# Matching a target surface energy within films with (100) faces

We screen 12 films with (100) faces for a surface energy of 1.39 J/m², allowing 0.05 J/m², with sequential MACE-MPA-0+D3(BJ) calculations in MACE.

Earlier calculations provide the mean nearest-neighbour distance of each candidate, listed in the following table.

| candidate | crystal structure | film | mean nearest-neighbour distance (Å) |
|---|---|---|---|
| ZrO2(100) | P4_2/nmc | 9.0 Å | 2.0830 |
| Al2O3(100) | C2/m | 11.6 Å | 1.7949 |
| MgSnO2(100) | P4/nmm | 6.2 Å | 2.0281 |
| SiGeO4(100) | P-42_1m | 8.7 Å | 1.7794 |
| Sr2HfSnO6(100) | I4/m | 5.7 Å | 2.0952 |
| AlIn2Cu3O6(100) | C2/m | 15.2 Å | 1.9069 |
| Nb2O5(100) | C2/m | 6.5 Å | 1.8883 |
| GeO2(100) | Pbcn | 8.7 Å | 1.8520 |
| Ga2SbP(100) | Pmn2_1 | 4.1 Å | 2.3979 |
| Al2InSbAs2(100) | Imm2 | 8.4 Å | 2.5088 |
| MgGeN2(100) | Pna2_1 | 5.5 Å | 1.8483 |
| Sr4Bi2O(100) | I4/mmm | 12.6 Å | 2.8485 |

The choice of candidates follows a trend seen in earlier results for films with (100) faces. In these, a larger mean nearest-neighbour distance usually comes with a lower surface energy. Our first calculation, for MgGeN2(100), gives 1.99 J/m². This is too high, so we turn to a crystal with a larger mean nearest-neighbour distance: Ga2SbP(100), with a mean nearest-neighbour distance of 2.3979 Å, gives 0.62 J/m². From a straight line through the two most recent results, the target corresponds to a mean nearest-neighbour distance of about 2.0890 Å. The closest remaining crystal is ZrO2(100) (2.0830 Å), with a result of 1.64 J/m². A linear estimate from the last two results places the target near a mean nearest-neighbour distance of 2.1602 Å. The nearest remaining candidate, Sr2HfSnO6(100) with 2.0952 Å, yields 1.36 J/m². This makes it the crystal sought, and the search stops here.